Screening crystals that contain sulfur for a chosen transverse speed of sound

The target is a transverse speed of sound of 2.80 km/s, within 0.09 km/s. The candidates are 12 crystals that contain sulfur. Each is calculated in turn with r2SCAN in VASP.

For every candidate, the mean atomic mass is already known. It is listed below.

```
candidate          mean atomic mass (u)
K8Se3S (Pm-3m)                    48.48
Mg2SeS (P3m1)                     39.91
PdS (wurtzite)                    69.24
Al4CSN2 (I-42m)                   22.50
MnS (R-3m)                        43.50
Mg3SeS2 (Imm2)                    36.00
K8SeS3 (Pm-3m)                    40.66
Cs8TeSeS2 (C2/m)                 111.16
AgGaS2 (I-42d)                    60.43
CsAlS2 (C2/c)                     56.00
MgSnPbS3 (P3m1)                   74.40
GaAgHg2S4 (I-42m)                 88.38
```

For crystals that contain sulfur, mean atomic masses and transverse speeds of sound mostly move in opposite directions in earlier results. So a higher mean atomic mass points to a lower transverse speed of sound. The choice follows this rule.

The search begins with Al4CSN2. It gives 5.81 km/s. Too high. The next candidate needs a higher mean atomic mass. We take GaAgHg2S4, at 88.38 u. The result is 1.67 km/s. The last two results define a straight line. It reaches the target at a mean atomic mass of roughly 70.40 u. The nearest candidate left is PdS, at 69.24 u, which gives 1.07 km/s. PdS breaks the rule of thumb. Its result moved away from the target. The mean atomic mass does not settle the matter alone. We keep searching. To bring the value up, a crystal with a lower mean atomic mass is chosen: Mg3SeS2, at 36.00 u. It gives 2.86 km/s. This matches the target of 2.80 km/s. The crystal sought is found after four runs.